# Which of the crystals that contain germanium has the wanted volume per atom

Sought is a crystal among 13 crystals that contain germanium whose volume per atom lies within 0.7 Å³ of 16.0 Å³. Calculations use PBEsol in VASP, one candidate after another. Already available for every candidate is its mean atomic mass:

| candidate | mean atomic mass (u) |
|---|---|
| SiGe2SnO8 (Cmmm) | 35.0 |
| LaIr3SiGe (P6_3/mmc) | 136.0 |
| GeSn2N4 (P2_1/m) | 52.3 |
| HfSi2GeSn2N8 (Pm) | 46.9 |
| Zn2Cd2GeSn3O12 (R3) | 48.8 |
| Ge4Sn3C (R3m) | 82.3 |
| GeSb2Te2S2 (Imm2) | 90.8 |
| GeSn4C3 (P-4m2) | 72.9 |
| PtGeTeSe (R3m) | 118.6 |
| HfIn2GeO7 (Cm) | 53.9 |
| Si2GeSn3 (P3m1) | 80.8 |
| CoPt3Si2Ge2 (Pm) | 105.7 |
| Li2TiGeO5 (P4/nmm) | 23.8 |

To choose the next candidate, use the trend seen earlier for crystals that contain germanium: those with a higher mean atomic mass mostly have a larger volume per atom. Starting with GeSb2Te2S2, the result is 27.3 Å³. The result lies above the target, so Li2TiGeO5, whose mean atomic mass is lower at 23.8 u, is tried. It gives 10.7 Å³. A straight line through the last two results puts the target at a mean atomic mass of about 45.2 u. Of the crystals left, HfSi2GeSn2N8 comes nearest (46.9 u) and gives 13.5 Å³. Drawing a straight line through the last two results gives a mean atomic mass of about 67.5 u for the target. Next, then, is GeSn4C3 (72.9 u), with 18.6 Å³. The straight line through the last two points meets the target at a mean atomic mass near 59.6 u. The candidate closest to this is HfIn2GeO7 (53.9 u): 14.0 Å³. Answer: none of the remaining candidates. To reach the target of 16.0 Å³, the wanted crystal would need a mean atomic mass from 53.9 u to 72.9 u, judging by the results so far and the rule used in the search. No untried candidate lies in that range. The nearest result came from HfIn2GeO7, at 14.0 Å³.